## Matching a target maximum lasting d-shell moment within crystals of space group Im-3m

12 crystals of space group Im-3m are candidates. Target maximum lasting d-shell moment: 0.684 μB, within 0.030 μB. Each is calculated in turn with PBEsol+DMFT in w2dynamics. The input structures are r2SCAN relaxed structures. DMFT describes the paramagnet at 600 K. Earlier calculations give the maximum instantaneous d-shell moment of each candidate:

```
candidate  max. instantaneous moment of a d shell (μB)
MnNi4Ge3                                          3.61
VRh12Sb3                                          1.82
Pd3Sn7                                            0.72
V7Pt                                              1.91
InNi4Ge3                                          0.95
Ga4NiIr3                                          0.97
GaNi4Ge3                                          0.96
V3W5                                              1.78
HfV3Co4                                           2.06
Ta3NbAl12                                         1.72
AlNi4Ge3                                          0.95
MnGa4                                             2.00
```

Earlier results for crystals of space group Im-3m show that those with a larger maximum instantaneous d-shell moment mostly have a larger maximum lasting d-shell moment. This guides the choice.

V7Pt first: 0.217 μB.

That is too low, so the next candidate has a larger maximum instantaneous d-shell moment: HfV3Co4, with 2.06 μB. It gives 0.769 μB.

The result is too high, so MnGa4 follows, its maximum instantaneous d-shell moment smaller at 2.00 μB. Result 0.684 μB.

This crystal meets the target of 0.684 μB within tolerance. Search ends.